### Data on GaAlAs2 (Cm): biaxial strain in the (001) plane and the resulting minimum direct gap

The question is which biaxial strain in the (001) plane gives GaAlAs2 (Cm) a minimum direct gap of 1.11 eV, within 0.01 eV. It is answered by calculations with r2SCAN, carried out in GPAW 26.7.0. Calculations are available only at the following settings: -1, 0, +1 and +2 %.

The first run, at +1 %, gives 1.25 eV. The value is too high. As a single run gives no direction, a second is made at -1 %, giving 1.39 eV. Reversing direction, the next run is made at +2 %, and gives 1.11 eV. As this falls within the tolerance, the search is complete.